The question is which share of Se replaced by Te brings the mean nearest-neighbour distance of HfSn2Se5S (single layer) to 2.740 Å, with a tolerance of 0.007 Å. It is answered with PET-OMat-S calculations in UPET. Results can be obtained for 0, 40, 60, 80 and 100 %, and for no setting in between or beyond.

Starting at 100 %, the result is 2.805 Å.

The first run used the setting at one end of the range. Its value was too high. Only settings on one side are left, so 60 % is next. It gives 2.739 Å. This is within the tolerance, and the search ends here.